Task: among 9 crystals of space group P4/nmm, locate one whose maximum atomic spin moment lies within 0.1 μB of 4.3 μB. Each candidate gets its own LDA calculation in CP2K 2026.2.

The table lists the volume per atom of every candidate, taken from earlier calculations.

<table>
<tr><th>candidate</th><th>volume per atom (Å³)</th></tr>
<tr><td>RbMnP</td><td>25.2</td></tr>
<tr><td>RbMnBi</td><td>31.2</td></tr>
<tr><td>CaMnZn</td><td>19.5</td></tr>
<tr><td>CaMnSn</td><td>23.1</td></tr>
<tr><td>FeTe</td><td>20.7</td></tr>
<tr><td>NaMnAs</td><td>18.2</td></tr>
<tr><td>CoS</td><td>14.6</td></tr>
<tr><td>CaMnPb</td><td>23.9</td></tr>
<tr><td>RbMnSb</td><td>29.1</td></tr>
</table>

For crystals of space group P4/nmm, earlier results link a larger volume per atom to a larger maximum atomic spin moment in most cases. That guides which candidate comes next.

Starting candidate FeTe. Result: 2.3 μB.

Since the value is too low, we try RbMnSb, which has a larger volume per atom (29.1 Å³). Result: 4.3 μB.

That settles it. This crystal is the one sought, found after two runs.